Runs with PBEsol in VASP determine the pressure at which KSnI3 (cubic perovskite) has a lattice parameter a of 5.811 Å, within 0.030 Å. Runs are possible at 0, 2, 4, 6 and 8 GPa only.

At 0 GPa, the first calculation gives 6.140 Å.

The value so far is too high. Since pressure usually shortens the lattice parameters, the search moves to 4 GPa, which gives 5.819 Å.

This meets the target of 5.811 Å within the tolerance, so no further run follows.